ZrTi3Nb2N6 (P3m1): finding the pressure that gives the wanted lattice parameter a

The task: find the pressure at which ZrTi3Nb2N6 (P3m1) has a lattice parameter a of 3.0117 Å, within 0.0020 Å. We use PET-OMAD-S in UPET for each run. Keep the available settings in mind. They are 0, 4, 8 and 12 GPa, and nothing in between.

The first try is at 0 GPa, and it gives 3.0430 Å. The last value was too high. Since pressure usually shortens the lattice parameters, the right move is toward 4 GPa. The result there is 3.0275 Å. A straight line through the last two runs reaches the target at about 8.1 GPa. The nearest available setting is 8 GPa. It gives 3.0130 Å. That falls within the tolerance. We are done after three runs.